## A worked search through films that contain germanium for a given surface energy

Here it is shown how one of 11 films that contain germanium can be found with a surface energy within 0.1 J/m² of 2.0 J/m². Each calculation is made with LDA in SIESTA and covers a single candidate. From earlier calculations, the mean nearest-neighbour distance is already available for every candidate. These values are shown below.

```json
[
  {"candidate": "GeSnSb2(11-20)", "crystal structure": "R3m", "film": "9.7 Å", "mean nearest-neighbour distance (Å)": 2.7296},
  {"candidate": "Ge2TeS(11-20)", "crystal structure": "R3m", "film": "8.0 Å", "mean nearest-neighbour distance (Å)": 2.5524},
  {"candidate": "CaSiGe(11-20)", "crystal structure": "R3m", "film": "11.7 Å", "mean nearest-neighbour distance (Å)": 2.5898},
  {"candidate": "MgGeAs2(110)", "crystal structure": "I-42d", "film": "6.3 Å", "mean nearest-neighbour distance (Å)": 2.4505},
  {"candidate": "CrGeTe2(001)", "crystal structure": "Pnnm", "film": "4.0 Å", "mean nearest-neighbour distance (Å)": 2.7119},
  {"candidate": "Co2SiGe(100)", "crystal structure": "P2_1", "film": "8.9 Å", "mean nearest-neighbour distance (Å)": 2.2978},
  {"candidate": "TiSiGe(100)", "crystal structure": "Fdd2", "film": "3.7 Å", "mean nearest-neighbour distance (Å)": 2.4798},
  {"candidate": "TiNiGe2(010)", "crystal structure": "Pmn2_1", "film": "11.5 Å", "mean nearest-neighbour distance (Å)": 2.4445},
  {"candidate": "BeGeAs2(11-20)", "crystal structure": "R3m", "film": "7.6 Å", "mean nearest-neighbour distance (Å)": 2.2567},
  {"candidate": "GeTe(11-20)", "crystal structure": "R3m", "film": "4.2 Å", "mean nearest-neighbour distance (Å)": 2.7725},
  {"candidate": "NiPtGe2(010)", "crystal structure": "P2_1/m", "film": "3.6 Å", "mean nearest-neighbour distance (Å)": 2.4041}
]
```

Among films that contain germanium, a larger mean nearest-neighbour distance has mostly been found together with a lower surface energy in earlier results. The search is guided by this rule.

1. First, GeTe(11-20) is calculated, and a value of 0.4 J/m² is found.
2. This result is too low, so a crystal with a smaller mean nearest-neighbour distance is chosen next: Co2SiGe(100), whose mean nearest-neighbour distance is 2.2978 Å. It gives 2.0 J/m².

The crystal that was sought has thus been found.